The aim is to determine at which biaxial strain in the (001) plane the mean nearest-neighbour distance of Ge3Sn5 (P-43m) reaches 2.6848 Å, within 0.0020 Å. This is addressed with calculations at the MACE-MPA-0 level in MACE. Calculations are available only at -2.4, -1.2, 0, +1.2 and +2.4 %.

Initially, a run is made at +1.2 %. It returns 2.6988 Å.

So far the result is too high. It is known that stretching a crystal usually moves its atoms apart. The search therefore moves to −1.2 %, and the result there is 2.6840 Å.

This satisfies the tolerance. The search therefore ends, having required two runs in total.